### Films that contain tin: a search by ionisation energy

Among 13 films that contain tin, which one has an ionisation energy of 4.62 eV, within 0.10 eV? I find out with r2SCAN calculations in VASP 6.6.1, one crystal at a time. The crystal structures come from an earlier relaxation with PBE.

The table below lists the band gap of each candidate, taken from earlier calculations.

```
candidate	crystal structure	film	band gap (eV)
Mg2Sn(111)	–	12 Å, Mg at the surface	0.448
SiSn(100)	Pmm2	6.4 Å, H-capped	1.588
Rb2SnBr6(111)	Fm-3m	19.1 Å	1.817
HfSnO4(100)	P-42_1m	9.7 Å	2.869
Sn2SeS(100)	Pmn2_1	8.2 Å	1.175
Sn2Sb2Se5(010)	Cm	8.9 Å	0.225
Sn3H(110)	–	14 Å, H-capped, H at the surface	0.176
CdSnO3(100)	C2/m	11.6 Å	1.206
Si2Ge3Sn(11-20)	P3m1	8.2 Å, H-capped	1.382
Sn4PbSe5(100)	I4/mmm	8.6 Å	1.009
Cs2SnI6(111)	Fm-3m	13.9 Å	0.710
Ge2SnTe3(010)	Cm	6.5 Å	0.573
SnPb4Se5(100)	I4/mmm	8.8 Å	1.102
```

For films that contain tin, a larger band gap has mostly gone with a higher ionisation energy in earlier results, and this guides my choice.

For Sn2SeS(100), the first candidate, I get an ionisation energy of 5.27 eV.

The result is above the target. I therefore choose Cs2SnI6(111), with a smaller band gap of 0.710 eV, and get 6.00 eV.

Against the rule of thumb, Cs2SnI6(111) takes me further from the target. The band gap alone does not decide the result, and I go on. Since the value is too high, I move to Sn3H(110), whose band gap is smaller at 0.176 eV. The result is 4.61 eV.

This is the crystal I was after, which ends the search.